**Selection of a crystal by effective electron mass from crystals that contain phosphorus**

The task was to identify which of 10 crystals that contain phosphorus has an effective electron mass of 0.119 mₑ within 0.020 mₑ. The effective electron mass was computed successively for individual candidates with rSCAN in VASP. All structures used here were relaxed beforehand with r2SCAN.

The band gap of each candidate, known from earlier calculations, is listed in the following table.

```
candidate          band gap (eV)
AlPO4 (Pnma)                 6.5
Al2In3As3P2 (R3m)            1.0
AlIn2AsP2 (P3m1)             1.4
In8As5P3 (Pm)                0.3
InPO4 (Pnma)                 3.7
Ga6SbAsP4 (C222)             1.1
SrCaPCl (P4/mmm)             0.4
SiGeP2O (P2_1)               1.5
In2AsP (I-42d)               0.5
Ga3SbAsP (Imm2)              0.6
```

The choice of candidates was guided by earlier results for crystals that contain phosphorus, in which a larger band gap mostly goes with a larger effective electron mass.

The search started with AlPO4, whose effective electron mass comes out as 0.466 mₑ.

With the value above the target, the search moved to SiGeP2O, a crystal with a smaller band gap (1.5 eV), which gives 0.428 mₑ.

Since the result is too high, In8As5P3, whose band gap is smaller at 0.3 eV, was calculated next, giving 0.027 mₑ.

Fitting a straight line to the last two points, the target corresponds to a band gap near 0.6 eV. Ga3SbAsP, at 0.6 eV, is the nearest candidate left and yields 0.060 mₑ.

The value lies below the target. The next candidate, AlIn2AsP2, has a larger band gap of 1.4 eV and gives 0.099 mₑ.

As this value matches the target within the tolerance, the search ends with this crystal, after five runs in total.